This section follows a search among 10 crystals that contain oxygen for an electronic permittivity of 4.5, within 0.1, in which the candidates are calculated one at a time with PBEsol in the unnamed code. Earlier calculations provide the minimum direct gap for every candidate, as collected below.

| candidate | minimum direct gap (eV) |
|---|---|
| LiAgB2O4 (I-4) | 3.353 |
| SiO2 (Pbca) | 5.726 |
| Ta2MoO8 (Cmm2) | 1.622 |
| TaNbGa2O8 (P2) | 3.346 |
| ZrGeO4 (Pmn2_1) | 1.972 |
| MgGeO3 (Cmcm) | 2.791 |
| LiTa2AgO6 (R3) | 2.287 |
| HfPbO3 (R3m) | 2.969 |
| Ba2LuSbO6 (Fm-3m) | 3.598 |
| BeO (zinc blende) | 7.456 |

Earlier results for crystals that contain oxygen show that those with a larger minimum direct gap mostly have a lower electronic permittivity. This guides the choice among the candidates.

1. Taking BeO as the first candidate, we obtain an electronic permittivity of 3.1.
2. This is too low, so a crystal with a smaller minimum direct gap comes next: SiO2, whose minimum direct gap is 5.726 eV. It gives 3.4.
3. To raise the result, a crystal with a smaller minimum direct gap is chosen, namely Ba2LuSbO6 at 3.598 eV, and it yields 4.4.

This meets the target 4.5 within the tolerance, and the search among the crystals concludes after three runs.